This part of the work searches over biaxial strain in the (100) plane for ZrTi2O6 (C2) until its volume per atom matches 20.772 Å³ to within 0.050 Å³, using PBEsol calculations in VASP. For now, the set of settings we can run is limited to -1.5, -0.75, 0, +0.75 and +1.5 %.

We started at 0 % and got 21.047 Å³. So far the result is too high. Since stretching a crystal usually gives it more volume, we moved to -1.5 % next, and that gave 20.446 Å³.

Drawing a straight line through the last two results puts the target near -0.69 %. We ran the closest available setting, -0.75 %, and got 20.748 Å³. That result falls inside the tolerance, which completes the search.